# Which pressure gives KF (zinc blende) the required width of the top valence band

We search for the pressure that brings the width of the top valence band of KF (zinc blende) to 0.14 eV within 0.02 eV, using r2SCAN in the unnamed plane-wave code. The available runs cover -2, -1, 0, 1.8, 4.2, 9, 18, 45 and 60 GPa and no settings in between.

At 0 GPa, the first run yields 0.21 eV. The value exceeds the target. A single run gives no direction, so we try 4.2 GPa next and get 0.34 eV.

The linear estimate from the last two runs puts the target near -2.3 GPa. We run the closest setting, -2 GPa, and get 0.13 eV. The result lies within the tolerance, which ends the search after three runs.